Adjustment of the Fermi velocity of CuPt (R-3m) by variation of biaxial strain in the (0001) plane

This section determines the biaxial strain in the (0001) plane required for CuPt (R-3m) to reach a Fermi velocity of 8.37 ×10⁵ m/s within 0.03 ×10⁵ m/s. All runs were performed in VASP at the r2SCAN level. Of all conceivable settings, runs are possible only at -1, -0.5, 0, +0.5 and +1 %.

Starting at +1 % gave 7.72 ×10⁵ m/s. The first run was made at the extreme end of the available settings, and its result was too low. Only settings on one side therefore remain, and 0 % was taken next. It gave 8.07 ×10⁵ m/s.

Joining the last two results by a straight line puts the target at roughly -0.86 %. At -1 %, the nearest available setting, the result was 8.39 ×10⁵ m/s. The target is thus reached at -1 %, with 8.39 ×10⁵ m/s, after three runs.